This entry records a search for the pressure at which Si (I-43m) has a band gap of 2.659 eV, to within 0.008 eV. All runs use SCC-DFTB in DFTB+. No settings other than 0, 0.5, 1, 1.5 and 2 GPa could be computed in this series.

At 0 GPa, the result was 2.619 eV. Since the first run already sat at the end of the range and fell short of the target, the only settings left to test are on the opposite side. Setting 1 GPa was taken next and gave 2.702 eV. A straight line through the last two runs reaches the target at about 0.48 GPa. The nearest available setting, 0.5 GPa, gave 2.661 eV. This result falls within the accepted tolerance around the target of 2.659 eV. No further setting was tested.